Among 8 crystals of four elements, a crystal with a density of 3.97 g/cm³, within 0.07 g/cm³, is sought. Candidates are calculated one after the other with SevenNet-0 in SevenNet 0.13.0. The table below lists the known mean atomic mass of each candidate.

```json
[
  {"candidate": "In6IrSn2O8", "structure": "Fm-3m", "mean atomic mass (u)": 73.3},
  {"candidate": "Ti2IrRuO8", "structure": "Cmm2", "mean atomic mass (u)": 43.1},
  {"candidate": "GaCuSeS", "structure": "P4/mmm", "mean atomic mass (u)": 61.1},
  {"candidate": "K2CoAgF6", "structure": "Fm-3m", "mean atomic mass (u)": 35.9},
  {"candidate": "Zr3Co3SiGe2", "structure": "P-6", "mean atomic mass (u)": 69.3},
  {"candidate": "NaLiTa2O6", "structure": "P4/mmm", "mean atomic mass (u)": 48.8},
  {"candidate": "NiPt3Si3Ge", "structure": "Pm", "mean atomic mass (u)": 100.1},
  {"candidate": "LaScHf2O7", "structure": "C2", "mean atomic mass (u)": 59.3}
]
```

For crystals of four elements, it is known from earlier results that a higher mean atomic mass mostly goes with a higher density. Candidates are chosen with this in mind. A first calculation was made for Ti2IrRuO8, giving 6.53 g/cm³. The last result lies above the target, which points to a crystal with a lower mean atomic mass. K2CoAgF6, at 35.9 u, produces 3.92 g/cm³. This crystal is therefore taken to be the one sought, and the search is concluded after two runs.